The question here is which biaxial strain in the (0001) plane brings the band gap of AlGaO3 (R-3) to 4.01 eV, within 0.03 eV. I ran PBE in Quantum ESPRESSO 7.5 to find it. The available runs cover -1.5, -0.75, 0, +0.75 and +1.5 % and nothing in between.

At +0.75 % the result is 3.64 eV. The value is too low. With a single run I cannot tell the direction, so I make a second run at 0 %, which gives 3.78 eV. A linear estimate gives about −1.23 %. The nearest available setting is −1.5 %, and there the value is 4.01 eV. This result meets the target within the tolerance, and three runs were enough.